We want to find the pressure that brings the lattice parameter c of ReMoS6 (P4/m) to 4.5300 Å, with a tolerance of 0.0040 Å, using SevenNet-l3i5 calculations in SevenNet. We are restricted to the settings 0, 2, 4, 6 and 8 GPa, and no other runs can be performed.

A first calculation at 0 GPa yields 4.6187 Å. At this stage the value is too high. It is known that pressure usually shortens the lattice parameters, and so the setting 2 GPa should bring the value closer to the target. The run gives 4.5953 Å. A linear estimate from the last two points puts the target at roughly 7.6 GPa, so the next run is at 8 GPa, the nearest setting we can use. It yields 4.5319 Å. That is close enough to 4.5300 Å to meet the tolerance, and the search is therefore finished.

The runs discussed so far are gathered here, listed in the order in which they were performed.

<table>
<tr><th>pressure (GPa)</th><th>c (Å)</th></tr>
<tr><td>0</td><td>4.6187</td></tr>
<tr><td>2</td><td>4.5953</td></tr>
<tr><td>8</td><td>4.5319</td></tr>
</table>